## Searching among crystals that contain nitrogen for a crystal with a chosen formation energy

This workflow searches 11 crystals that contain nitrogen for one whose formation energy equals -1.07 eV/atom to within 0.06 eV/atom, calculating candidates one after another with r2SCAN+D3(BJ) in the unnamed code.

The table below lists the mean nearest-neighbour distance of each candidate, as known from earlier calculations.

```
candidate	structure	mean nearest-neighbour distance (Å)
GaB2N3	R32	1.53
AlB3SbN3	Pmm2	1.58
YSc2InN4	I-4m2	2.24
Ca6GaN5	P6_3/mcm	2.22
Ca2PN3	Cmce	1.90
ScInN2	C2/m	2.26
Al2PN	Amm2	1.96
CuH12C4Br2N20	P4nc	1.24
Si3CN4	Pm	1.63
YGaIn2N4	Cm	2.06
Ti3CN2	C2/m	2.11
```

For crystals that contain nitrogen, a larger mean nearest-neighbour distance has mostly been found together with a lower formation energy in earlier results. The search uses this to decide which candidate to calculate next. The first candidate is YGaIn2N4, whose formation energy comes out as -0.60 eV/atom. Since the result lies above the target, a crystal with a larger mean nearest-neighbour distance is taken next: ScInN2, at 2.26 Å, which gives -1.10 eV/atom. This crystal satisfies the target within the tolerance, which ends the search after two runs.